The maximum gap near the Fermi level of aluminium-doped crystals that contain sulfur: locating a chosen value

Here 11 aluminium-doped crystals that contain sulfur are searched for a maximum gap near the Fermi level of 2.2 eV, within 0.1 eV, with one candidate at a time calculated by r2SCAN in VASP 6.6.1.

For each candidate, earlier calculations give the distance to the site's neighbours shown in the table.

\begin{tabular}{lrrr}
\hline
candidate & crystal structure & defect & mean distance to neighbours (Å) \\
\hline
Cd4Hg2SeS5 & P3m1 & Al-doped, cell of 36 atoms & 2.37 \\
Sn4Se3S5 & R3m & Al-doped, cell of 24 atoms & 2.53 \\
GeCS4 & I-4 & Al-doped, cell of 30 atoms & 2.27 \\
MgCdS2 & R-3m & Al-doped, cell of 28 atoms & 2.52 \\
ZnCd3S4 & P-43m & Al-doped, cell of 32 atoms & 2.29 \\
ZrSnSe2S2 & Cc & Al-doped, cell of 24 atoms & 2.53 \\
Pb5Se4S & R-3m & Al-doped, cell of 30 atoms & 2.66 \\
HfS2 & I-42d & Al-doped, cell of 30 atoms & 2.25 \\
Cd3HgS4 & Amm2 & Al-doped, cell of 32 atoms & 2.28 \\
Zn2BeCd3S6 & P3m1 & Al-doped, cell of 36 atoms & 2.27 \\
Zn2CdS3 & P3m1 & Al-doped, cell of 24 atoms & 2.28 \\
\hline
\end{tabular}

The choice is guided by earlier results for aluminium-doped crystals that contain sulfur: in these, a larger distance to the site's neighbours mostly comes with a smaller maximum gap near the Fermi level.

For Al-doped ZnCd3S4, the first candidate, the result is 1.7 eV. With the result below the target, Al-doped HfS2 is chosen for its smaller distance to the site's neighbours of 2.25 Å. It gives 2.4 eV. Too high a result calls for a larger distance to the site's neighbours, and Al-doped Cd3HgS4, with 2.28 Å, gives 1.1 eV. That is too low, so a crystal with a smaller distance to the site's neighbours comes next: Al-doped GeCS4, whose distance to the site's neighbours is 2.27 Å. It gives 2.2 eV. The crystal thus meets the target within the tolerance, and the search ended.